Which of 13 crystals of four elements reaches a minimum direct gap of 2.1 eV within 0.1 eV? I address this with PBEsol+D3(BJ) calculations in GPAW 26.7.0, one candidate after another. The geometries come from an earlier relaxation with r2SCAN, not from the method used for the properties. The mean atomic mass is already known for every candidate and is listed below.

```
candidate	structure	mean atomic mass (u)
Zn6Te2Se3S	P3m1	76
Al3GaSb2As2	Pm	68
Al2Ga6AsP7	P3m1	48
GaAgHg2S4	Pmn2_1	88
NaCdBO3	C2/c	32
ZnSi2SnO6	C2/c	34
Ag6SbPSe6	R3	91
K2GeSnCl6	Pm	48
KLaSn2O6	P4/mmm	51
ZnGa4CdSe8	C2	78
Li2AlInTe4	I-4	83
MgCd5Se3S3	P3m1	77
ZnCd3SeS3	Pm	72
```

Among crystals of four elements, a higher mean atomic mass has mostly gone with a smaller minimum direct gap in earlier results, and I rely on this to choose among the candidates. For the first candidate, Al2Ga6AsP7, the calculation gives 1.3 eV. Since the value is too low, the next candidate should have a lower mean atomic mass. I take NaCdBO3 (32 u), which yields 2.1 eV. The value agrees with 2.1 eV within the tolerance, so this crystal is the answer to the search.